# Finding the biaxial strain in the (100) plane at which Sn3TeSe2 (I4/mmm) reaches a target mean nearest-neighbour distance

Here is how I found the biaxial strain in the (100) plane at which Sn3TeSe2 (I4/mmm) has a mean nearest-neighbour distance of 2.93 Å, to within 0.01 Å. All runs were done with PBEsol in VASP. Bear in mind that the calculations can be set up at -2, -1, 0, +1 and +2 % and at no other settings.

I started at 0 % and got 2.97 Å.

Since the value was too high and stretching a crystal usually moves its atoms apart, the sensible next step was -2 %. It gave 2.93 Å. Since this lies within the tolerance, the search was complete after two runs.